The biaxial strain in the (110) plane is sought at which the density of LaAlO3 (cubic perovskite) reaches 6.42 g/cm³, within 0.03 g/cm³. This is answered by calculations with PET-OMat-S in UPET. Only the settings -3, -1.5, 0, +1.5 and +3 % are available for runs.

At -3 %, a first value of 6.71 g/cm³ is obtained. -1.5 % is chosen next. The reason is that the current value is too high and stretching a crystal usually lowers its density. The run at -1.5 % gives 6.56 g/cm³. A straight line through the last two runs reaches the target at about -0.1 %. The nearest available setting is 0 %. It gives 6.42 g/cm³. The target of 6.42 g/cm³ is therefore reached within the tolerance. The search stops here.